**Searching films with (001) faces that contain germanium for a given ionisation energy**

Problem: from 12 films with (001) faces that contain germanium, find a crystal with an ionisation energy of 5.0 eV (tolerance 0.2 eV). The ionisation energy is computed with HSE06 in VASP for one candidate at a time. The structures used here come from an earlier relaxation with PBE. Values of band gap, known from earlier calculations, are as follows for each candidate.

| candidate | crystal structure | film | band gap (eV) |
|---|---|---|---|
| Ge5S2O8(001) | – | 9 Å, S at the surface | 2.72 |
| Si2GeO6(001) | – | 8 Å, Ge at the surface | 2.86 |
| SiGeO4(001) | P2_1/c | 9.4 Å | 4.37 |
| Si3Ge(001) | Cmcm | 7.8 Å, H-capped | 1.91 |
| Ge(001) | diamond | 4.3 Å, H-capped | 2.94 |
| GeO2(001) | P4_12_12 | 9.1 Å | 3.75 |
| Ge5Se2O8(001) | – | 9 Å, Se at the surface | 2.33 |
| TiGe2O6(001) | C2 | 11.7 Å | 5.85 |
| Ge2Sn3O10(001) | – | 8 Å, Ge at the surface | 1.97 |
| Ru2SiGe(001) | P2_1 | 9.7 Å | 0.41 |
| GeSnO4(001) | P2/c | 7.6 Å | 2.31 |
| Si2GeN4(001) | P2_1/m | 13.6 Å | 2.64 |

Earlier results for films with (001) faces that contain germanium show that those with a larger band gap mostly have a higher ionisation energy. This guides the choice of candidates.

First, Ge5S2O8(001) is calculated, with an ionisation energy of 7.8 eV. The value is too high. Moving to a smaller band gap, we calculate Si3Ge(001), whose band gap is 1.91 eV, and obtain 5.1 eV. This crystal is the one sought, and the search ends.